The aim here is to find the share of Cu replaced by Ag at which Cu2O (Pn-3m) attains a mean nearest-neighbour distance of 2.08 Å, to within 0.01 Å. The mean nearest-neighbour distance is computed with PBE in the unnamed plane-wave code. No settings other than 0, 25, 50, 75 and 100 % were considered in the runs.

We begin at 75 %, where the calculation yields 1.97 Å. This is too low, and a single run does not show which way to go, so a second run is made at 25 %. It gives 1.92 Å.

The direction of that step was wrong. Trying 100 % on the other side instead, the result is 2.08 Å. With the result now inside the tolerance, the search ends. It required three runs in all.